**Selecting from crystals of two elements by longitudinal speed of sound**

Calculations with LDA in GPAW were made, one candidate at a time, to find which of 10 crystals of two elements reached a longitudinal speed of sound of 4.3 km/s, within 0.1 km/s. The table below gives the mean atomic mass of every candidate, which was known beforehand.

| candidate | mean atomic mass (u) |
|---|---|
| CdS (zinc blende) | 72.2 |
| GeTe (R3m) | 100.1 |
| Al3Rh (Cu3Au type) | 46.0 |
| YNi2 (cubic Laves) | 68.8 |
| Si3Ge (R-3m) | 39.2 |
| Cu2Ge (antifluorite) | 66.6 |
| ScZn (CsCl type) | 55.2 |
| CdSe (zinc blende) | 95.7 |
| LaCu2 (P6/mmm) | 88.7 |
| CdTe (zinc blende) | 120.0 |

Earlier results for crystals of two elements showed that those with a higher mean atomic mass mostly had a lower longitudinal speed of sound, and this guided the choice of candidates. The calculation for CdTe, the first candidate, gave 3.3 km/s. To bring the value up, the search moved to a lower mean atomic mass: CdSe, with 95.7 u, gave 3.7 km/s. Based on a linear estimate from the last two results, the target corresponded to a mean atomic mass of about 59.3 u. Next came ScZn, the nearest remaining candidate (55.2 u), which gave 5.4 km/s. A straight line through the last two results gave about 81.4 u for the mean atomic mass at the target. The candidate left closest to this was LaCu2, at 88.7 u, and it gave 3.8 km/s. From the last two results, a straight line suggested a mean atomic mass of about 78.2 u. Among those left, CdS was nearest at 72.2 u, and its result was 4.3 km/s. With this result the crystal being looked for had been found, after five runs.